The question for YTaO4 (P2_1) is at which biaxial strain in the (010) plane its band gap reaches 3.093 eV, within 0.007 eV. We are answering it with PBE calculations in VASP 6.6.1. The available settings are -1, -0.5, 0, +0.5 and +1 %, and nothing in between can be run.

At 0 %, the starting point, the result is 3.148 eV. Since the value is too high and one run can't show the direction, we checked +0.5 % as well, which gives 3.186 eV.

A straight line through the last two runs reaches the target at about -0.72 %. The nearest setting we can use is -0.5 %, which gives 3.116 eV. Drawing a straight line through the last two results puts the target near -0.83 %. We ran the closest available setting, -1 %, and got 3.090 eV. That result falls inside the tolerance, which completes the search.